Here the question is which crystal among 11 crystals of three elements reaches a band gap of 1.090 eV, within 0.200 eV. We calculate the band gap candidate by candidate with HSE06@PBE in GPAW 26.7.0. All calculations start from structures that were relaxed with PBEsol in a previous step. We can use the mean atomic mass, which is already known for all candidates, and which the table below lists.

| candidate | structure | mean atomic mass (u) |
|---|---|---|
| Na3BiO4 | Cmmm | 42.7 |
| ZnSO4 | Pnma | 26.9 |
| LaTaO4 | C2/m | 64.0 |
| ZrSn3C4 | P-43m | 61.9 |
| MgSnO3 | Pnma | 38.2 |
| K5NaP2 | P3m1 | 35.1 |
| Cs3Sb2Cl9 | P321 | 68.7 |
| LiGaO2 | R-3m | 27.2 |
| Ba4Sb2O | I4/mmm | 115.5 |
| Mg2SiO4 | Pnma | 20.1 |
| Mg6Sb3As | Cm | 58.6 |

Earlier results for crystals of three elements show that those with a higher mean atomic mass mostly have a smaller band gap, and we use this to guide the choice of candidates.

We start with ZnSO4, whose band gap comes out as 6.144 eV.

Because the value is above the target, we look for a higher mean atomic mass and take Cs3Sb2Cl9 (68.7 u). Its result is 2.881 eV.

Too high. A crystal with a higher mean atomic mass should bring us closer, so we try Ba4Sb2O with 115.5 u, which gives 1.158 eV.

This is the crystal we wanted, found after three runs.